We want to find the thickness of a film with (10-10) faces at which the maximum atomic spin moment of MnSb (NiAs type) comes to 3.357 μB, to within 0.007 μB, using PBEsol calculations in VASP 6.6.1. The available settings are 3.4, 6.9, 10.3 and 13.8 Å, and any answer must come from this list.

A first run at 6.9 Å yields 3.249 μB. That is too low, and one run does not tell us which way to go, so we made a second run at 10.3 Å. It gives 3.226 μB.

The direction was wrong. On the other side, at 3.4 Å, the result is 3.360 μB. That result falls inside the tolerance, and the search ends after three runs.